We seek a crystal with a minimum direct gap of 1.970 eV, within 0.030 eV, among 9 sheets that contain bismuth. Each candidate is calculated in turn with revPBE+D3(BJ), using CP2K. The table below lists the mean nearest-neighbour distance for each candidate. These values come from earlier calculations.

```
candidate          form  mean nearest-neighbour distance (Å)
Bi2Te3     single layer                                3.089
Bi2S3      single layer                                2.781
Bi4Te3S3   single layer                                2.871
AgBiP2Se6  single layer                                2.340
AgBiP2Te6  single layer                                2.548
BiSbTe2Se      3 layers                                3.006
Bi2Se3     single layer                                2.898
Bi4Te3Se3  single layer                                2.954
BiIO           2 layers                                2.699
```

Earlier work on sheets that contain bismuth links the mean nearest-neighbour distance to the minimum direct gap inversely. Where the mean nearest-neighbour distance is larger, the minimum direct gap mostly falls. This guides the selection.

The calculation begins with Bi2Se3 and yields 1.369 eV.

Since the result is too low, a candidate with a smaller mean nearest-neighbour distance is chosen. BiIO has a mean nearest-neighbour distance of 2.699 Å and gives 1.968 eV.

This crystal meets the target of 1.970 eV within the tolerance. Two runs were needed in total.